Which of these 11 films with (001) faces reaches an ionisation energy of 4.87 eV (within 0.20 eV)? We check one candidate after another with HSE06 calculations in VASP 6.6.1. These calculations start from structures that had already been relaxed with PBE.

Earlier calculations give the band gap for each candidate:

| candidate | crystal structure | film | band gap (eV) |
|---|---|---|---|
| AlPO4(001) | P2_1 | 4.5 Å | 7.3 |
| SnSe(001) | rock salt | 6.0 Å | 1.1 |
| MgO(001) | rock salt | 12.7 Å | 5.0 |
| SrO(001) | rock salt | 10.4 Å | 3.4 |
| PbTe(001) | rock salt | 16.4 Å | 1.3 |
| PbS(001) | rock salt | 18.0 Å | 1.7 |
| CsCl(001) | rock salt | 10.6 Å | 5.7 |
| SiO2(001) | P4_12_12 | 7.1 Å | 5.3 |
| RbBH4(001) | F-43m | 7.0 Å | 6.7 |
| PtSnSe(001) | P2_13 | 12.7 Å | 0.9 |
| ZrTiO4(001) | – | 8 Å, O at the surface | 4.0 |

For films with (001) faces, earlier results suggest that the band gap and the ionisation energy tend to rise together: a larger band gap mostly means a higher ionisation energy. That guides which candidate to try. Our first calculation is for AlPO4(001). The result is 9.60 eV. To bring the value down, we choose a crystal with a smaller band gap, namely PbTe(001) (1.3 eV). The result is 4.97 eV. This is close enough to the target of 4.87 eV, so the search ends with this crystal after two runs.